The aim is to find the biaxial strain in the (0001) plane at which RbFeCl3 (P6_3/mmc) has a strain normal to the plane of -0.291 %, to within 0.080 %. Each trial setting is calculated with MACE-MPA-0 using MACE 0.3.16. Runs are available at -2, -1, +1 and +2 % and at no other settings.

Starting at -2 %, we get a result of 0.854 %. The value obtained so far is too high. Since a crystal that is stretched in a plane usually gets thinner across it, the next run uses +1 %, which gives -0.344 %. The result is close enough to the target of -0.291 %, and no further runs are needed. Interpolation between the runs puts the setting for -0.291 % itself at about +0.87 %.